For Al2Ga3InN6 (Cm), we seek the share of N replaced by As at which the lattice parameter a comes to 17.0029 Å within 0.2000 Å, using SevenNet-0 calculations in SevenNet. Calculations are available only at 0, 33.3, 66.7, 83.3 and 100 %, so the answer must be chosen from these settings.

At 33.3 %, the starting point, the result is 18.7446 Å.

The result lies above the target, but one run cannot tell which way the setting should move. A run at 83.3 % gives 20.5654 Å.

The last step went the wrong way, so the next run is on the other side, at 0 %. It gives 16.8897 Å.

The result is within the tolerance, which ends the search after three runs.